Locating a wanted volume per atom among crystals of space group Immm

This entry identifies which of 12 crystals of space group Immm has a volume per atom of 9.3 Å³, within 0.3 Å³. It calculates the volume per atom for one candidate at a time with SevenNet-l3i5+D3(BJ) in SevenNet.

The table below gives the known mean atomic mass for all candidates.

```
candidate  mean atomic mass (u)
Hf2GeSnO8                    56
YSc2Al2N5                    30
ZrGe2O6                      37
SiGe2SnO8                    35
Sc2AlN3                      26
Ba3SrO8                      52
Mg4ZnO5                      24
Mg4CdO5                      29
Ti2GeSnO8                    35
Mg4HgO5                      38
TiSn3O8                      44
Li9Bi2Sb                     50
```

For crystals of space group Immm, earlier results link a higher mean atomic mass to a larger volume per atom in most cases. The choice of the next candidate follows this trend. The first result, for Mg4CdO5, is 10.2 Å³. That is too high, so the next candidate has a lower mean atomic mass: Sc2AlN3, with a mean atomic mass of 26 u. It gives 10.3 Å³. Contrary to the rule of thumb, the value for Sc2AlN3 lies further from the target, so other factors besides the mean atomic mass play a part. Since the value lies above the target, the search picks Mg4ZnO5, whose mean atomic mass of 24 u is lower. It gives 9.4 Å³. This matches the target of 9.3 Å³, and the search ends after three runs.